Calculations with PET-OMAD-S, performed in UPET 0.3.1, are used to find the share of Te replaced by Se at which K2Te (antifluorite) has a lattice parameter a of 8.0467 Å, allowing a deviation of 0.0200 Å. Calculations are available only at the settings 0, 25, 50, 75 and 100 %.

A first calculation at 0 % gives a value of 8.0927 Å. First run: extreme setting, value too high. Only the settings on one side remain, so 25 % comes next. Result: 7.9705 Å. Between the neighbouring settings 0 % and 25 %, the result passes the target of 8.0467 Å, but neither setting gives a value within the tolerance. The closest result, 8.0927 Å, belongs to 0 %. A linear estimate between the two puts the target at about 9 %.